Target volume per atom of K2SnCl6 (P4/mnc): scan over biaxial strain in the (001) plane

Calculations with PBE in ABINIT were used to find the biaxial strain in the (001) plane giving K2SnCl6 (P4/mnc) a volume per atom of 31.589 Å³, within 0.060 Å³. No runs were possible between or beyond the listed settings, which were 0, +1.2, +2.4 and +3.6 %.

The run at 0 % came first and gave 30.346 Å³. Because stretching a crystal usually gives it more volume and the value so far was too low, the setting +2.4 % was tried next. It gave 31.162 Å³.

From the last two runs, a linear estimate pointed to about +3.7 %. At +3.6 %, the nearest setting available, the result was 31.578 Å³. This was within the tolerance, and the search ended after three runs.

The following table lists the runs in the order they were made.

| strain (%) | volume per atom (Å³) |
|---|---|
| 0 | 30.346 |
| 2.4 | 31.162 |
| 3.6 | 31.578 |